The target is an elastic constant C12 of 18.2 GPa, within 0.7 GPa, among 14 crystals that contain antimony. The elastic constant C12 is obtained for one candidate at a time from PBE+D3(BJ) calculations in the unnamed code.

Earlier calculations provide the volume per atom for each candidate, as given in the following table.

```
candidate,structure,volume per atom (Å³)
Sb2Te3,R-3m,31.5
ScSbTe2S,R3m,27.3
BiSbSe3,R3m,27.2
Bi3SbS6,R-3m,25.0
AlSbTeSe2,R3m,25.3
Sb2TeSe,P3m1,28.9
Sb2Te2S,R3m,28.5
BiSbTe2S,R3m,29.7
AgSbI4,P3m1,33.5
SnSb2O6,R3,15.0
Sb2Se3,R-3m,26.3
BiSbSe2S,R3m,26.3
ScSbTeSe2,R3m,26.2
BiSbTe3,R3m,32.6
```

Within crystals that contain antimony, earlier results show a lower elastic constant C12 mostly accompanying a larger volume per atom, which guides the selection.

1. The first crystal calculated is Sb2TeSe, with the result 23.2 GPa.
2. With the value too high, Sb2Te3 is chosen next for its larger volume per atom of 31.5 Å³. Its result is 18.9 GPa.

The result matches the target of 18.2 GPa, so this is the crystal that was looked for.